# Matching a wanted formation energy across crystals that contain nickel

Which of 11 crystals that contain nickel has a formation energy of -0.679 eV/atom, within 0.030 eV/atom? We calculate the formation energy for one candidate at a time, with PBEsol in SIESTA. For all candidates the mean atomic mass is known in advance. Here it is:

| candidate | structure | mean atomic mass (u) |
|---|---|---|
| ZrCo5NiSi6 | Cmm2 | 47.2 |
| NiMo2 | fluorite | 83.5 |
| TiNiSi2 | Pmmn | 40.7 |
| Sr3Zr3Co2Ni2 | Cm | 77.2 |
| YNiSi3 | Cmmm | 46.4 |
| CoNiPt2Ge4 | Pm | 99.8 |
| Fe2NiPd | P4/mmm | 69.2 |
| CoNiB | Fmmm | 42.8 |
| NiSb | rock salt | 90.2 |
| Ni3Sn2S2 | R-3m | 68.2 |
| Ni3Cu | Pmmm | 59.9 |

Earlier results for crystals that contain nickel show that those with a higher mean atomic mass mostly have a higher formation energy. We use this to guide the choice.

Candidate one is NiSb. The calculation gives 0.143 eV/atom. Above the target. Next comes ZrCo5NiSi6, with a lower mean atomic mass of 47.2 u. It gives -0.684 eV/atom. This crystal meets the target. No further calculation is needed.